# A target maximum zone-centre phonon frequency without LO shift among crystals of space group P4/mmm

The workflow calculates the maximum zone-centre phonon frequency without LO shift of 11 crystals of space group P4/mmm, one at a time. It stops when a result lies within 9 cm⁻¹ of 108 cm⁻¹. The calculations use PBEsol in CP2K 2026.2.

Each candidate has a bulk modulus from earlier calculations. These values are collected in the following table.

| candidate | bulk modulus (GPa) |
|---|---|
| Al2NiRu | 188 |
| NiRuSi4 | 167 |
| GePbTeSe | 50 |
| ScAlP2 | 99 |
| InAlN2 | 206 |
| Al2CoRu | 198 |
| ScAlAs2 | 85 |
| GeSnS2 | 63 |
| TaNbRu2 | 255 |
| ScAlSb2 | 66 |
| Al2SbAs | 71 |

In earlier results for crystals of space group P4/mmm, the bulk modulus and the maximum zone-centre phonon frequency without LO shift mostly rise together. Candidates with a higher bulk modulus are therefore expected to have a higher maximum zone-centre phonon frequency without LO shift. This guides the choice.

Al2SbAs is calculated first. It gives 266 cm⁻¹. The target is lower than this result. The next choice is GePbTeSe, whose bulk modulus is lower, at 50 GPa. It gives 113 cm⁻¹. This is the crystal the search was looking for. It was found after two runs.